For AlPd3Pb2Br2 (Imm2), the pressure is sought at which the mean nearest-neighbour distance comes to 2.701 Å (within 0.001 Å). Calculations with rev-vdW-DF2 in VASP were used for this. The available settings are limited to 0, 1.5, 3 and 4.5 GPa.

The initial run was done at 1.5 GPa and yields 2.694 Å.

The value so far is too low. Since pressure usually brings the atoms closer together, the next run uses 0 GPa, which gives 2.701 Å. That lies within the tolerance, and no further runs were needed.